At which thickness of a film with (10-10) faces does the surface energy of AlN (wurtzite) reach 2.136 J/m², within 0.001 J/m²? Calculations with PBE in GPAW answer this. The runs are limited to 5.4, 8.1, 10.9 and 13.6 Å.

First run: at 13.6 Å, the value is 2.139 J/m².

The first run sat at the edge of the available settings. Its value came out too high. All remaining candidates lie on one side, and 10.9 Å is next. It yields 2.136 J/m². This is close enough to the target of 2.136 J/m². The search is complete.